Search for the pressure that gives WSnO5 (I4mm) a target minimum direct gap

The search concerns WSnO5 (I4mm): which pressure gives a minimum direct gap of 3.052 eV, within 0.020 eV? It is carried out with rSCAN in GPAW 26.7.0. Structures were relaxed beforehand with PBE, not with the method used here. The available settings are limited to 0, 1.5, 3 and 6 GPa.

The first run is made at 0 GPa. Result: 2.661 eV. The result from the first run, made at one end of the settings, is too low. The search is thus confined to one side, and 1.5 GPa follows. The value obtained is 2.821 eV. A straight line through the two latest results meets the target at about 3.7 GPa. The setting 3 GPa is taken as nearest and gives 2.978 eV. Progress was made in the right direction, but more is needed. A run at 6 GPa gives 3.043 eV. This is within the tolerance of the target, and the search ends.